## The mean nearest-neighbour distance of crystals that contain zirconium: finding a match to a target

Among 11 crystals that contain zirconium, one with a mean nearest-neighbour distance of 2.15 Å, within 0.04 Å, is sought. Candidates are calculated one at a time with WC in GPAW.

Known values of mean atomic mass for the candidates:

| candidate | mean atomic mass (u) |
|---|---|
| Zr3N4 (Fd-3m) | 47.1 |
| Zr2HfTiN2 (Amm2) | 72.8 |
| BaZrAl2O6 (P4/mmm) | 37.9 |
| BaZrSnPbO6 (F-43m) | 65.0 |
| BaZrO3 (cubic perovskite) | 55.3 |
| Ca2ZrHfS6 (R3) | 54.2 |
| ZrCoBi (half-Heusler) | 119.7 |
| ZrZn3 (Cu3Au type) | 71.8 |
| ZrO2 (I4_1/amd) | 41.1 |
| MgZr2Ti (P4/mmm) | 63.7 |
| ZrHg3 (Cu3Au type) | 173.2 |

For crystals that contain zirconium, earlier results link a higher mean atomic mass to a larger mean nearest-neighbour distance in most cases, which guides the choice of candidate. The first result, for BaZrAl2O6, is 2.00 Å. The value is too low, so Ca2ZrHfS6 is tried next for its higher mean atomic mass of 54.2 u. It gives 2.58 Å. Linear estimate from the last two results: a mean atomic mass of about 42.1 u. Next is ZrO2, nearest at 41.1 u, giving 2.06 Å. The last two results, joined by a straight line, suggest a mean atomic mass of about 43.4 u. Among the rest, Zr3N4 (47.1 u) is nearest. It gives 2.12 Å. Being close enough to 2.15 Å, this crystal ends the search.